At which pressure does the band gap of BAsO4 (I-4) equal 7.698 eV, within 0.007 eV? PBE0@PBE calculations in GPAW 26.7.0 are used to answer this. Structural relaxation had been carried out beforehand with r2SCAN. Runs are available at 0, 3, 6 and 9 GPa and at no intermediate or further settings.

The first calculation is done at 0 GPa and gives 7.557 eV. The first run used a setting at one end of the available range, and the result was too low. Only settings on one side are therefore left, and 3 GPa was run next. It gave 7.631 eV. The straight line through the two most recent results crosses the target at about 5.7 GPa. At 6 GPa, the nearest setting available, the result is 7.698 eV. Since this is close enough to 7.698 eV, the search is complete.